### Looking among crystals of space group Pm that contain germanium for one with a given mean nearest-neighbour distance

Among 12 crystals of space group Pm that contain germanium, which one reaches a mean nearest-neighbour distance of 2.3482 Å, within 0.0200 Å? Candidates are calculated one by one with PBE in CP2K. For all candidates, the mean atomic mass is known beforehand:

| candidate | mean atomic mass (u) |
|---|---|
| Pd3PtSi3Ge | 83.90 |
| TaGe | 126.79 |
| GeSnTe2 | 111.63 |
| Co3PdSi2Ge2 | 60.58 |
| Ni2Pd2Si3Ge | 60.89 |
| Ti3MoSi3Ge | 49.55 |
| Ni3PdPt2SiGe2 | 94.00 |
| PdIr3SiGe3 | 116.13 |
| TiNiSiGe | 51.82 |
| Ge4BiSb3Te10 | 118.93 |
| Ge5Sn3 | 89.91 |
| SiGe5N8 | 35.95 |

Going by earlier results for crystals of space group Pm that contain germanium, those with a higher mean atomic mass mostly have a larger mean nearest-neighbour distance. This guides which one to try.

For Pd3PtSi3Ge, the first candidate, the calculation gives 2.4688 Å.

Since the result is above the target, I picked Ni2Pd2Si3Ge, with a lower mean atomic mass of 60.89 u, and got 2.3579 Å.

With that, the search is over, since this crystal meets the target within tolerance.